The target is a formation energy of −0.825 eV/atom, with a tolerance of 0.010 eV/atom. There are 10 crystals of space group P6_3mc that contain sulfur to choose from. We calculate them one at a time, with PBE in GPAW. For each candidate, the mean nearest-neighbour distance has been calculated before. These values are collected below.

```
candidate  mean nearest-neighbour distance (Å)
ZnHgS2                                    2.42
Zn2SeS                                    2.39
PbS                                       2.85
ZnPbSeS                                   2.55
CdS                                       2.56
MgS                                       2.46
Hg2SeS                                    2.63
ZnS                                       2.36
MnZn4S5                                   2.36
Zn3Se2S                                   2.42
```

We can use earlier results for crystals of space group P6_3mc that contain sulfur. In these, a larger mean nearest-neighbour distance usually comes with a higher formation energy. So the mean nearest-neighbour distance helps us choose.

The search starts at ZnHgS2. There the formation energy is −0.466 eV/atom.

The result is above what we want. We turn to ZnS, which has a smaller mean nearest-neighbour distance of 2.36 Å. Its calculation gives −0.823 eV/atom.

Here we have found the crystal we were looking for. No more candidates need checking.